For Zr2HfGeO8 (P1), the aim is a transverse strain of 0.20 % within 0.04 %, reached by varying the strain along [100] under uniaxial stress. The runs use PBE in Quantum ESPRESSO 7.5. Calculations are available only at the settings -1.5, -0.75, +0.75 and +1.5 %.

The first run, at -1.5 %, gives 0.41 %. The value obtained so far is too high. Since a crystal that is stretched in one direction usually shrinks across it, the next run uses -0.75 %, which gives 0.20 %. This value lies within the tolerance of the target, so the search stops here.